The task is to find the share of Ge replaced by Si that gives Ge5SnN8 (Pm) a band gap of 3.071 eV. The result may differ from the target by 0.080 eV. Each run uses r2SCAN in VASP. The available settings are limited to 0, 40, 60, 80 and 100 %.

The first setting tried is 0 %. The calculation gives 2.015 eV. The first run was made at a setting at one end of the range, and its value was too low, so only settings on one side remain. The next run therefore uses 60 %, which gives 3.070 eV. This is within the tolerance of the target. The search stops here.